I looked for a transverse speed of sound of 1.59 km/s, within 0.05 km/s, among 13 crystals of space group R3m that contain phosphorus. Each candidate was calculated in turn, using PET-MAD-S 1.6 in UPET. Here is the volume per atom of each candidate from earlier calculations.

| candidate | volume per atom (Å³) |
|---|---|
| K4HgAsP | 36.8 |
| AlIn4P5 | 24.6 |
| AlIn4Sb2P3 | 28.0 |
| Al3In2As2P3 | 23.5 |
| CuAg3Ge4P4S4 | 20.9 |
| In5As3P2 | 27.3 |
| Al5As2P3 | 21.5 |
| Ga5As2P3 | 21.2 |
| Ga2In2SbP3 | 24.9 |
| BaHfBiP | 28.7 |
| CdPbP2 | 27.2 |
| TlSiP | 24.8 |
| In5As2P3 | 26.8 |

I chose by volume per atom. In earlier results for crystals of space group R3m that contain phosphorus, crystals with a larger volume per atom mostly have a lower transverse speed of sound.

I started with Ga2In2SbP3, which gave 2.52 km/s. The result was above the target. So I went to a larger volume per atom and chose BaHfBiP (28.7 Å³). That gave 2.14 km/s. The value was too high, so the next candidate needed a larger volume per atom. K4HgAsP has 36.8 Å³. Its result was 1.57 km/s. This one fits, so I stopped here.